The search concerns 15 crystals of four elements, of which one with a formation energy of −1.00 eV/atom (within 0.09 eV/atom) is wanted. Each formation energy is calculated separately with PBEsol in VASP 6.6.1.

The volume per atom of each candidate is known from earlier calculations and is listed below.

```
candidate    structure  volume per atom (Å³)
AlGa3SbP3         Pmm2                22.104
Y2Sc2BN5           R3m                11.224
ZrAlWC            P3m1                14.728
Eu2Rh4Si3As       Amm2                16.791
GeSnCO             R3m                14.596
CoCuAu2Sn4        P2/m                19.519
NbAlPb2O6       P4/mmm                12.122
HfTaW2Si4         Pmmm                15.176
Ba2NbRuO6         Pmmm                13.067
K2Ag2TeSe         P4mm                27.239
ZrVPd2Si4       P4/mmm                14.222
Ge3SnTe2Se2       Pmmm                24.977
SiGePbC             Pm                21.282
LiGaCdPt         F-43m                15.479
HfTi3TaN5          R3m                 9.982
```

The choice is guided by earlier results for crystals of four elements, in which those with a larger volume per atom mostly have a higher formation energy. As the first candidate, AlGa3SbP3 is calculated, and its formation energy comes out as −0.32 eV/atom. As the value is too high, Eu2Rh4Si3As is calculated next, its volume per atom being smaller at 16.791 Å³. The result is −1.04 eV/atom. With this result, the search is concluded. This crystal meets the target.